## Screening sheets that contain bromine by ionisation energy

Calculations with PBEsol in GPAW 26.7.0, made for one candidate at a time, are to find which of 12 sheets that contain bromine has an ionisation energy of 6.75 eV, within 0.08 eV. Previous calculations provide the band gap for all candidates.

\begin{tabular}{lr}
\hline
candidate & band gap (eV) \\
\hline
ScInSb4Se8Br2 & 1.2 \\
In2SbBr & 1.1 \\
SnBr2 & 2.1 \\
ZnSiBr6 & 2.4 \\
Ge2IBr3 & 2.0 \\
CdBr2 & 3.3 \\
SnBrN & 1.6 \\
Mg3Br4Cl2 & 5.2 \\
CdNi2Br6 & 0.8 \\
CuBr & 1.6 \\
InBr3 & 3.0 \\
BiBrO & 2.4 \\
\hline
\end{tabular}

Since earlier results for sheets that contain bromine mostly pair a larger band gap with a higher ionisation energy, the candidates are chosen accordingly.

1. First, CuBr is calculated. Its ionisation energy comes out as 5.22 eV.
2. The result is too low. The next candidate therefore has a larger band gap: CdBr2, at 3.3 eV, which gives 7.17 eV.
3. A linear estimate from the last two results places the target near a band gap of 2.9 eV. The closest remaining candidate is InBr3, at 3.0 eV, which yields 7.27 eV.
4. With InBr3, the value moved away from the target instead of toward it. Evidently the band gap is not the only factor, and the search goes on. Since the value is too high, ZnSiBr6 is chosen next for its smaller band gap of 2.4 eV. It yields 6.75 eV.

The value matches 6.75 eV within the tolerance, so this is the crystal sought.